The aim is to find the biaxial strain in the (001) plane at which SiGe4Sn (Imm2) attains a strain normal to the plane of 1.78 % (tolerance 0.20 %). Calculations with GFN1-xTB in tblite are used to answer this. Calculations are available only at the following settings: -2, -1, +1 and +2 %.

At +1 %, the initial calculation yields −1.12 %. At this stage the result is too low. It is known that a crystal that is stretched in a plane usually gets thinner across it. The search therefore moves to −1 %, where the value is 1.11 %. A straight line through the last two runs reaches the target at about −1.6 %. The nearest available setting, −2 %, gives 2.19 %. The search ends without a suitable setting. Settings −2 % and −1 % are adjacent and bracket the target of 1.78 %, but both results fall outside the tolerance. Of the two, −2 % comes closest, at 2.19 %. A straight line between them would meet the target near −1.6 %.

The runs described above are collected in the table that follows, ordered as they were performed.

```
strain (%)  normal strain (%)
1                       −1.12
−1                       1.11
−2                       2.19
```